To find the biaxial strain in the (11-20) plane that gives TiNbCrN3 (P3m1) a maximum atomic spin moment of 2.104 μB (within 0.010 μB), I ran VASP 6.6.1 with PBEsol at several settings. The calculations can only be done at -2, -1, 0, +1 and +2 %, so those are the values to pick from.

The starting point was 0 %, which gave 2.220 μB. That was above the target, and one run can't show the direction. A second run at -1 % gave 2.162 μB. From the last two runs, a linear estimate gives roughly -2.0 %. So I ran -2 %, the nearest setting. That gave 2.099 μB. This lies within the tolerance of the target. The search took three runs.